# A search for a given ionisation energy among films with (100) faces

Using VASP with HSE03, candidates from 13 films with (100) faces are calculated one by one until the ionisation energy matches 8.278 eV within 0.200 eV. Before these calculations, the structures had been relaxed with another method, PBE. Before starting, look at the band gap of the candidates, which earlier calculations provide:

| candidate | crystal structure | film | band gap (eV) |
|---|---|---|---|
| ZrO2(100) | P4_2/nmc | 5.4 Å | 3.852 |
| CdBiS2Br(100) | C2/m | 13.2 Å | 1.351 |
| Sc2Al3GaN6(100) | C2/m | 13.6 Å | 1.527 |
| SiGeO4(100) | Cmmm | 12.3 Å | 3.994 |
| ZrTiO4(100) | I-4m2 | 7.8 Å | 4.209 |
| SiGe2(100) | I-4m2 | 8.0 Å, H-capped | 1.723 |
| Li3AgBrCl3(100) | I4mm | 5.2 Å | 4.467 |
| NaBiS2(100) | Fdd2 | 8.1 Å | 2.303 |
| SiGe(100) | Pmma | 9.9 Å, H-capped | 1.582 |
| Zr3Hf2O10(100) | – | 9 Å, Hf at the surface | 4.240 |
| HfTiO4(100) | I-4m2 | 3.9 Å | 4.979 |
| TiO2(100) | Pbcn | 9.2 Å | 3.579 |
| SrSnN2(100) | P4/nmm | 6.0 Å | 0.224 |

To pick the next candidate, we use a trend seen in earlier results for films with (100) faces: a larger band gap mostly comes with a higher ionisation energy.

The first candidate is SrSnN2(100), with an ionisation energy of 3.980 eV. Since the result is too low, we pick a crystal with a larger band gap, namely ZrO2(100) (3.852 eV), and get 5.748 eV. With the value below the target, HfTiO4(100) is chosen for its larger band gap of 4.979 eV. It yields 8.155 eV. That is within the tolerance, so this crystal is the answer, found after three runs.